### Identifying a crystal with a specified maximum zone-centre phonon frequency without LO shift among crystals that contain bromine

The question is which of 17 crystals that contain bromine has a maximum zone-centre phonon frequency without LO shift within 20 cm⁻¹ of 350 cm⁻¹. LDA calculations in SIESTA are done for one candidate at a time.

From earlier calculations, the bulk modulus of each candidate is known. The values are given in the following table.

```
candidate  structure  bulk modulus (GPa)
Mg2PBr           R3m                  33
Hf2BrN2Cl        R3m                  63
Zr2BrN2Cl        R3m                  60
KBa2BrO6       Fm-3m                  97
Ti2IBrN2        Pmm2                  62
InSb2BrO4     P4/mmm                  91
Zn2BiBr          R3m                  36
Zn2SbBr          R3m                  41
Zn2AsBr          R3m                  44
Mg2AsBr          R3m                  30
NaLiBr2       P4/mmm                  29
Zn2PBr           R3m                  46
Ba2LiBrO6      Fm-3m                 108
Zn2AsBr         P3m1                  42
TiSnBr6        Fm-3m                  32
Zn2PBr          P3m1                  47
Mg2SbBr          R3m                  24
```

Earlier results for crystals that contain bromine show that those with a higher bulk modulus mostly have a higher maximum zone-centre phonon frequency without LO shift. This was used to guide the choice.

For the first candidate, Hf2BrN2Cl, the result is 645 cm⁻¹.

The value is above the target, and Mg2SbBr, with a lower bulk modulus of 24 GPa, is tried next. It gives 296 cm⁻¹.

From the last two results, a linear estimate gives roughly 30 GPa for the bulk modulus. The candidate left that comes nearest is Mg2AsBr (30 GPa). It gives 336 cm⁻¹.

Since the result agrees with 350 cm⁻¹, this crystal is the one that was looked for.